Calculations with PBEsol in VASP 6.6.1 tell us at which biaxial strain in the (0001) plane the volume per atom of ZrMnO3 (R3c) equals 11.78 Å³ within 0.01 Å³. Only the settings -0.75, 0, +0.75 and +1.5 % are available for a run, and the search stays within them.

Starting at 0 %, we find 11.86 Å³.

So far the value is too high. We know that stretching a crystal usually gives it more volume. This points to −0.75 % as the next setting, and it yields 11.78 Å³.

The search ends here, since the result matches 11.78 Å³ within the tolerance.